For CaCu5 (P6/mmm), the volume per atom depends on the biaxial strain in the (11-20) plane. Runs with PBEsol in Quantum ESPRESSO are used to find where it equals 14.357 Å³, within 0.009 Å³. Only the settings -0.5, 0, +0.5 and +1 % can be computed.

The search starts at 0 %, where the value is 14.420 Å³. The value so far is too high. It is known that stretching a crystal usually gives it more volume. The next setting is therefore -0.5 %, on the side this points to. It gives 14.362 Å³. The result falls within the tolerance around the target. The search is complete after two runs.